Our target is a mean nearest-neighbour distance of 2.1018 Å for TaRuPb2O6 (P4/mmm), within 0.0020 Å, and the setting to vary is the pressure. Each run is a TM calculation in VASP. Any answer has to come from a short list, since runs are available at 0, 5, 10 and 15 GPa and nowhere in between.

The opening run is made at 0 GPa and returns 2.1313 Å. At this point the value is too high. It is well established that pressure usually brings the atoms closer together, so 5 GPa is the sensible next step. It gives 2.1166 Å.

A linear estimate from the last two runs points to roughly 10.0 GPa, so the next run is at 10 GPa, the nearest available, giving 2.1031 Å. That lies within the tolerance, and no further runs are needed.